At which pressure does the lattice parameter c of Al4GaIn3O12 (R3) reach 26.129 Å, within 0.100 Å? We answer this with calculations using MACE-MPA-0 in MACE 0.3.16. Runs can be done at 0, 5, 10 and 20 GPa, and at no other setting.

Run 1 is at 5 GPa and gives 26.740 Å. The next run uses 20 GPa and gives 25.799 Å. This choice follows from two facts: the value so far is too high, and pressure usually shortens the lattice parameters. A linear estimate from the last two runs puts the target near 14.7 GPa. We use the closest available setting, 10 GPa. It gives 26.403 Å. The target of 26.129 Å lies between the results of 10 GPa and 20 GPa. These two settings are neighbours, so there is nothing left to try between them, and neither result is within the tolerance. The closer result belongs to 10 GPa, at 26.403 Å. By linear interpolation, the target would be reached at about 14.5 GPa.